The goal is to find the strain along [1-100] under uniaxial stress that brings the uniaxial stress of MoP (WC type) to -2.0 GPa, with a tolerance of 0.4 GPa. Each run is a PBEsol calculation in GPAW. Keep in mind that runs exist for -1.5, -0.75, +0.75 and +1.5 % only.

The calculation at -1.5 % comes out at -4.4 GPa. The current value is too low. We know that more stretching needs more tensile stress. That points to +0.75 % as the next setting, and it gives 2.1 GPa. A linear estimate based on the last two runs points to about -0.67 %. We take the nearest available setting, -0.75 %, which gives -2.2 GPa. That meets the target of -2.0 GPa within the tolerance, and the search ends.